The question is at which thickness of a hydrogen-capped film with (10-10) faces the ionisation energy of SiC (wurtzite) comes to 5.104 eV, within 0.006 eV. It was answered by calculations with r2SCAN using VASP. The settings available for the runs are limited to 5.4, 8, 10.7 and 13.4 Å.

Initially, a value of 5.248 eV was obtained at 5.4 Å. Since the first run, at the outermost setting, gave too high a value, only one direction was left open. Accordingly, 10.7 Å was examined next, and 5.123 eV was obtained. Since the last step approached the target without reaching it, the setting was moved further, to 13.4 Å, yielding 5.107 eV. As this falls within the tolerance, no further settings were examined.